Which biaxial strain in the (001) plane gives Ta2VMn (P2/m) a volume per atom of 14.763 Å³? A deviation of up to 0.030 Å³ is accepted. The volume per atom is calculated with vdW-DF-cx in SIESTA 5.4.2. Runs are possible only at -2, -1, 0, +1 and +2 %.

A first calculation at +1 % gives 15.026 Å³.

The result is too high, and stretching a crystal usually gives it more volume. So 0 % is the next setting. It yields 14.880 Å³.

The linear estimate from the last two runs is about -0.8 %. We take -1 %, the nearest available, and obtain 14.752 Å³.

Close enough to the target of 14.763 Å³. The search ends after three runs.

The runs, in the order they were carried out, are collected here.

| strain (%) | volume per atom (Å³) |
|---|---|
| 1 | 15.026 |
| 0 | 14.880 |
| -1 | 14.752 |